This study searches 10 crystals that contain aluminium for a mean nearest-neighbour distance of 2.5676 Å within 0.0300 Å. Each candidate is evaluated in turn with LDA as implemented in SIESTA.

Known values of the mean atomic mass for all candidates are summarised as follows.

| candidate | mean atomic mass (u) |
|---|---|
| AlAg (NiAs type) | 67.43 |
| Al5Ru3Mo3 (Cm) | 66.00 |
| InAlSb2 (Pmc2_1) | 96.33 |
| Zn2AlAgS4 (I-42m) | 49.23 |
| Al3InAs4 (P-43m) | 61.93 |
| Al2CoIr (P4/mmm) | 76.28 |
| GaAlAs2 (P3m1) | 61.64 |
| AlB3N4 (Cm) | 14.43 |
| AlCuW (Imma) | 91.46 |
| AlBiO3 (R3c) | 56.79 |

In the case of crystals that contain aluminium, earlier work shows that a higher mean atomic mass is largely associated with a larger mean nearest-neighbour distance, and the search is steered accordingly.

The initial calculation, for GaAlAs2, returns a mean nearest-neighbour distance of 2.4451 Å. The result is below the target, so AlAg, with a higher mean atomic mass of 67.43 u, is calculated next and gives 2.7479 Å. A straight line through the last two results places the target at a mean atomic mass of about 63.98 u. Of the remaining candidates, Al5Ru3Mo3 (66.00 u) comes closest and gives 2.5792 Å. As this matches the target within the tolerance, the crystal sought has been found and the search terminates.